I was looking for one among 9 crystals of space group R-3m with a density of states near the Fermi level of 0.158 states/eV per atom, to within 0.010 states/eV per atom. Each candidate was calculated in turn in Elk using AM05. Before these runs, the structures had already been relaxed with PBEsol.

The table below gives the known mean atomic mass of each candidate.

| candidate | mean atomic mass (u) |
|---|---|
| TaVC2 | 64.0 |
| AlNi | 42.8 |
| CoCu | 61.2 |
| ZrTaC2 | 74.0 |
| MgAl | 25.6 |
| VMoC2 | 42.7 |
| InAuO2 | 85.9 |
| TaNbC2 | 74.5 |
| Li | 6.9 |

I relied on a trend seen in earlier results for crystals of space group R-3m: a higher mean atomic mass mostly came with a lower density of states near the Fermi level.

1. First I calculated CoCu. Its density of states near the Fermi level was 1.000 states/eV per atom.
2. That was too high, so I took a crystal with a higher mean atomic mass next: TaNbC2, with a mean atomic mass of 74.5 u. It gave 0.334 states/eV per atom.
3. The result was above the target, so the next candidate needed a higher mean atomic mass. I chose InAuO2 (85.9 u), which gave 0.162 states/eV per atom.

The result was within the tolerance, so the search among the crystals ended here after three runs.